Question: at what biaxial strain in the (11-20) plane is the mean nearest-neighbour distance of In3Ni2 (P-3m1) equal to 2.637 Å, within 0.002 Å? Method: PET-OMAD-S calculations with UPET 0.3.1. Only the settings -1, 0, +1 and +2 % are available for runs.

We start at 0 % and get 2.609 Å. The value is too low. Since stretching a crystal usually moves its atoms apart, the next setting to try is +1 %, which gives 2.627 Å. A straight line through the last two runs reaches the target at about +1.6 %. The nearest available setting is +2 %, which gives 2.636 Å. This meets the target within the tolerance, and the search ends.

The following table summarises each run in the order of calculation.

```
strain (%)  mean nearest-neighbour distance (Å)
0                                         2.609
1                                         2.627
2                                         2.636
```